Which of 13 crystals that contain hafnium has a formation energy of -1.2157 eV/atom, within 0.0900 eV/atom? Candidates are calculated one at a time with SevenNet-0 in SevenNet 0.13.0.

The mean atomic mass of each candidate is already known and is listed below.

```
candidate   structure  mean atomic mass (u)
ZrHfMn4        P6_3mc                 81.58
ZrHfNbN3         Imm2                 67.44
HfTiCrN3         Imm2                 53.40
Hf6C5N          P-3m1                 95.42
HfTiPb2O6        Pmm2                 73.68
HfSi2O6            C2                 36.74
ZrHfNbN3         P3m1                 67.44
ZrHfO4         P4/mmm                 55.62
BaHfAl2O6        Imm2                 46.58
Ba3ZrHf2O9     P4/mmm                 66.95
Na2Hf3Cl8        R-3m                 66.54
HfTiNbN3         P3m1                 60.21
Zr4HfN5          Immm                 61.34
```

We rely on a trend found in earlier results for crystals that contain hafnium. A higher mean atomic mass there mostly comes with a higher formation energy. This trend informs which candidate to try. For BaHfAl2O6, the first candidate, the formation energy is -2.9737 eV/atom. The result is below the target. A higher mean atomic mass is chosen next: HfTiPb2O6, with 73.68 u, which gives -2.4726 eV/atom. The value lies below the target. The next choice is Hf6C5N, with a higher mean atomic mass of 95.42 u. It gives -1.1570 eV/atom. This crystal is the one that was sought. Its value matches the target of -1.2157 eV/atom within the tolerance.